Using r2SCAN in the unnamed plane-wave code, I searched for the pressure at which HfC (rock salt) has a density of 12.55 g/cm³, with a tolerance of 0.02 g/cm³. In practice, runs were possible at the following settings and no others: -2, -1, 0, 1.8, 9, 18, 30, 45 and 60 GPa.

I started at 18 GPa, which gives 13.51 g/cm³.

It is known that pressure raises the density. As the result up to this point was too high, this pointed towards 1.8 GPa, which gave 12.75 g/cm³.

A linear estimate from the last two runs puts the target at roughly -2.5 GPa, so the next run was at -2 GPa, the closest setting available. It gives 12.56 g/cm³.

Since this is within the tolerance, the search stopped at this point, having taken three runs.